Which of 10 crystals of space group P-43m has an effective hole mass of 0.31 mₑ, within 0.02 mₑ? We answer this by calculating the effective hole mass with PBEsol in Quantum ESPRESSO, one candidate after the other.

The table below lists the minimum direct gap of every candidate, as known from earlier calculations.

| candidate | minimum direct gap (eV) |
|---|---|
| Zn4SeS3 | 1.8 |
| Al4P3N | 0.5 |
| Mg3ZnSe4 | 2.1 |
| Al3BN4 | 3.2 |
| Sn3P4 | 0.8 |
| AlB3N4 | 3.5 |
| Al4AsP3 | 1.2 |
| ScAl3N4 | 3.6 |
| Mg3HgSe4 | 1.3 |
| Mg3CdSe4 | 1.9 |

The search is guided by a trend seen in earlier results for crystals of space group P-43m. Those with a larger minimum direct gap mostly also have a larger effective hole mass.

We start with Mg3CdSe4, which gives 0.41 mₑ. Since the value is too high, we pick Zn4SeS3, whose minimum direct gap is smaller at 1.8 eV. The calculation gives 0.32 mₑ. Its result is within the tolerance, so the search stops here with this crystal as the answer.